Finding the biaxial strain in the (0001) plane that gives W2C (CdI2 type) a target strain normal to the plane

We ask at which biaxial strain in the (0001) plane the strain normal to the plane of W2C (CdI2 type) reaches 0.8 %, within 0.2 %. We answer this with MACE-MPA-0 calculations in MACE 0.3.16. Calculations are available only at -1.6, -0.8, +0.8 and +1.6 %.

The initial setting is −1.6 %. It yields 1.6 %. The current result is too high. It is known that a crystal that is stretched in a plane usually gets thinner across it. This points to +0.8 %, which yields −0.8 %.

A straight line through the last two runs reaches the target near −0.80 %. The nearest available setting is −0.8 %. It gives 0.8 %. The search is complete after three runs, as this result lies within the tolerance.